Among 10 crystals of space group R3m, we seek one whose density of states near the Fermi level is 0.661 states/eV per atom within 0.020 states/eV per atom, calculating candidates one by one with PBE+D4 in CP2K 2026.2.

The table below lists the mean nearest-neighbour distance of each candidate, taken from calculations carried out previously.

| candidate | mean nearest-neighbour distance (Å) |
|---|---|
| BiS3 | 2.582 |
| GaSbTeSe2 | 2.771 |
| BiSe3 | 2.935 |
| TlAuP2 | 2.447 |
| Li2Zn | 2.804 |
| SrAg4SbAs | 2.821 |
| BiTe3 | 3.179 |
| Hg2PBr | 2.588 |
| GaInO2 | 1.990 |
| Al2B2AsN3 | 1.747 |

The choice is guided by earlier results for crystals of space group R3m, in which the density of states near the Fermi level is mostly higher where the mean nearest-neighbour distance is larger.

First in line is TlAuP2, with a calculated density of states near the Fermi level of 0.618 states/eV per atom. This is too low, so a crystal with a larger mean nearest-neighbour distance is taken next: BiS3, whose mean nearest-neighbour distance is 2.582 Å. It gives 0.547 states/eV per atom. That BiS3 moves the result away from the target indicates that the mean nearest-neighbour distance is only a partial guide. The search is continued. The next candidate, Li2Zn, has a larger mean nearest-neighbour distance, namely 2.804 Å, since the last result was too low. Its value is 0.385 states/eV per atom. The calculation for Li2Zn runs counter to the rule of thumb and takes the result further from the target. Clearly, the mean nearest-neighbour distance is not the whole story, and the search continues. The next candidate, BiTe3, has a larger mean nearest-neighbour distance, namely 3.179 Å, since the last result was too low. Its value is 0.659 states/eV per atom. The target of 0.661 states/eV per atom is matched to within the tolerance, and the search among the crystals stops here.